# Maximum zone-centre phonon frequency without LO shift among crystals of space group R3m

The target is a maximum zone-centre phonon frequency without LO shift of 314.1 cm⁻¹, within 20.0 cm⁻¹, among 9 crystals of space group R3m. Each candidate is calculated in turn with MACE-MPA-0, using MACE.

From earlier calculations, the bulk modulus of every candidate is already known:

```
candidate    bulk modulus (GPa)
Al2CS                       100
Al3GaIn3As7                  61
TaNb2VC4                    321
RbLuAsI                      16
MgZnO2                      121
YCuSeO                       76
AlAgTe2                      35
Zn4CdSeS4                    61
MgSc2O4                     133
```

For crystals of space group R3m, earlier results show that the maximum zone-centre phonon frequency without LO shift is mostly higher where the bulk modulus is higher. This rule guides which candidate comes next.

The search opens with MgSc2O4, whose maximum zone-centre phonon frequency without LO shift comes out as 584.5 cm⁻¹. Since the result exceeds the target, RbLuAsI follows, its bulk modulus being lower at 16 GPa. The result is 158.9 cm⁻¹. The value is below the target. A candidate with a higher bulk modulus, Al2CS at 100 GPa, gives 697.4 cm⁻¹. The last two points, taken on a straight line, suggest a bulk modulus of about 40 GPa. The best remaining match is AlAgTe2, with 35 GPa, and its result is 306.2 cm⁻¹. That value meets the target of 314.1 cm⁻¹, so this crystal is the one looked for.